## Finding a match for a specified bulk modulus among crystals of space group Pm that contain carbon

The goal was to identify which of 12 crystals of space group Pm that contain carbon has a bulk modulus of 180.8 GPa to within 8.0 GPa. For this purpose, the bulk modulus was calculated with PET-OMat-S in UPET 0.3.1, one candidate after another. Earlier calculations provide the formation energy for each candidate, and these values are collected in the following table.

\begin{tabular}{lr}
\hline
candidate & formation energy (eV/atom) \\
\hline
ScNi6C2S2 & -0.191 \\
TiNb5CrWC4 & -0.410 \\
ZrHf3Nb2C3N3 & -1.278 \\
Ta2NbMoC3 & -0.436 \\
Ta4NbWCN5 & -0.932 \\
ZrHfCN & -1.445 \\
ZrSiC2 & -0.258 \\
Ta4NbMo3C6 & -0.406 \\
Si2Ge5C5 & 0.459 \\
GeSn3C2 & 0.696 \\
Ta2NbCN2 & -0.858 \\
Ti3CrCN3 & -1.019 \\
\hline
\end{tabular}

Since earlier results for crystals of space group Pm that contain carbon show that a lower bulk modulus is mostly found where the formation energy is higher, the search was directed accordingly.

The initial calculation, for ZrHf3Nb2C3N3, gives 247.2 GPa.

This is above the target, so we turned to a crystal with a higher formation energy, namely Ta2NbCN2 (−0.858 eV/atom), which gives 284.0 GPa.

The value for Ta2NbCN2 departs further from the target, against the expected trend, so the formation energy evidently does not determine the outcome on its own. We nevertheless continued the search. As the value lies above the target, the search continued with ZrSiC2, which has a higher formation energy of −0.258 eV/atom and gives 176.5 GPa.

This crystal is therefore the one sought, and the search ended after three runs.